For Cd2HgSeS2 (P3m1), the density is to be brought to 5.72 g/cm³, within 0.01 g/cm³, by choice of pressure. Each run is a calculation with PBE in Quantum ESPRESSO 7.5. The set of settings for which results can be obtained is limited to 0, 0.5, 1, 1.5 and 2 GPa.

At 0.5 GPa, the first run yields 5.78 g/cm³. The value so far is too high. Since pressure raises the density, the next run uses 0 GPa. It gives 5.72 g/cm³. This meets the target 5.72 g/cm³ within the tolerance. The search ends, having taken two runs.